The target here is a formation energy of -0.332 eV/atom for GeSnS4 (I-4), accepted within 0.004 eV/atom. Runs at different values of the share of S replaced by Se are calculated with PBEsol in VASP until one meets it. The set of settings for which runs can be carried out is fixed to 0, 25, 50, 75 and 100 %.

The first run, at 50 %, gives -0.286 eV/atom. The value so far is too high, but one run gives no direction. A second run at 0 % gives -0.333 eV/atom. This result is within the tolerance, so the search ends here. If the results are interpolated, the setting for exactly -0.332 eV/atom comes out at about 1.1 %.